The task: find one of 16 crystals of space group R-3m whose mean nearest-neighbour distance is 2.5842 Å, within 0.0400 Å. We calculate candidates one by one with r2SCAN in VASP. The mean atomic mass needs no new calculation. The table shows it for each candidate.

```
candidate   mean atomic mass (u)
NbMoSi2                     61.3
Zn2SbBr                     83.1
FeRuBi2O6                   67.1
HfTiO4                      48.4
HfNbN2                      74.9
MgCd                        68.4
Mg3ZnSe4                    56.8
FeW3                       151.8
B                           10.8
W3Mo                       161.9
Li3AgSe2                    47.8
Cu3Ag2                      81.3
CdPbTe2                    143.7
CsPt2S3                    103.2
Co3Ru2Si10                  44.0
CdPbSe2                    119.4
```

For crystals of space group R-3m, earlier results link the two properties: when the mean atomic mass is higher, the mean nearest-neighbour distance is mostly larger. We choose candidates with this in mind. First we calculate B. We get 1.7202 Å. This is too low. So we pick a crystal with a higher mean atomic mass: CsPt2S3, with 103.2 u. It gives 2.5572 Å. This crystal fits the target of 2.5842 Å. We end the search here.